### Computational search for a given minimum direct gap in crystals that contain phosphorus

From a set of 10 crystals that contain phosphorus, a crystal with a minimum direct gap of 0.59 eV, within 0.09 eV, is to be found by successive PBE calculations with VASP. The crystal structures were not relaxed in these calculations but taken from a prior relaxation with r2SCAN.

The candidates are listed below together with their known mean atomic masses.

| candidate | mean atomic mass (u) |
|---|---|
| AlIn7AsP7 (Pm) | 70.15 |
| Sc2AsPO8 (I-4m2) | 26.98 |
| CaCd2P2 (P-3m1) | 65.37 |
| GaInP2 (Pmn2_1) | 61.62 |
| AlGa3As2P2 (Cm) | 55.99 |
| Al4As2PN (I-4) | 37.84 |
| InP (wurtzite) | 72.90 |
| AlGaAsP (Cm) | 50.65 |
| Li5PS4Cl2 (Amm2) | 22.07 |
| B3PN2 (Imm2) | 15.24 |

Earlier results for crystals that contain phosphorus show that a higher mean atomic mass mostly goes with a smaller minimum direct gap, and this trend is used to guide the choice of candidates.

1. The first candidate, AlGaAsP, yields a minimum direct gap of 1.60 eV.
2. The result lies above the target, and the next candidate is therefore AlIn7AsP7, whose mean atomic mass is higher at 70.15 u. A value of 0.61 eV is obtained.

With this value, the target of 0.59 eV is reached, and this crystal was taken as the answer after two runs.